Calculations with PBEsol in the unnamed plane-wave code are used to find the pressure at which the Drude plasma energy of Ag (hcp) equals 9.124 eV to within 0.005 eV. Within this work, runs are possible at 0, 1.5, 3 and 4.5 GPa and at no other settings.

First, 0 GPa is tried, giving 9.096 eV.

Because the opening run already used the outermost setting and came out too low, the search could move in one direction only. The next run used 1.5 GPa, with the result 9.125 eV.

With 9.125 eV at 1.5 GPa, the target of 9.124 eV is met, after two runs in total.